Search over strain along [100] under uniaxial stress for a given volume per atom of TaNbV2O8 (C2/m)

This section determines, by PBE calculations in VASP, the strain along [100] under uniaxial stress that brings the volume per atom of TaNbV2O8 (C2/m) to 11.129 Å³ with a tolerance of 0.009 Å³. Runs may be carried out at -3, -1.5, 0, +1.5 and +3 %, and at no other settings.

At 0 %, the starting point, the result is 11.218 Å³. It is known that stretching a crystal usually gives it more volume. With the present value too high, the search therefore moves to −3 %, which returns 11.123 Å³. This run, at −3 %, gives 11.123 Å³, which is close enough to 11.129 Å³. The search took two runs.